To find the pressure at which TaRuN2 (P-6) has a density of 11.68 g/cm³ (within 0.01 g/cm³), I ran PBE calculations in CP2K 2026.2. Only 0, 1.5, 3 and 6 GPa are available as settings for the runs.

The first run, at 3 GPa, gives 11.73 g/cm³. So far the value is too high. The next setting follows from the fact that pressure raises the density, which points to 1.5 GPa. Its result is 11.67 g/cm³. With this result inside the tolerance, the search is complete after two runs. Between the calculated points, 11.68 g/cm³ would be hit at about 1.75 GPa.